**Using the biaxial strain in the (001) plane to bring the band gap of Ba2HfTiO6 (P4/mmm) to a chosen value**

What we set out to find was the biaxial strain in the (001) plane that brought the band gap of Ba2HfTiO6 (P4/mmm) to 1.79 eV within 0.01 eV, using RPBE calculations in SIESTA 5.4.2. All the crystal structures had been relaxed beforehand with PBEsol, and those were the structures the calculations used. Only the settings 0, +1, +2 and +3 % are admissible for the calculations.

Our first try was at 0 %, which came out at 1.84 eV. That first run, at the outermost setting, gave a value that was too high. Nothing lay past it, so we went the other way to +1 %, and the result was 1.79 eV. So +1 % did it, with 1.79 eV.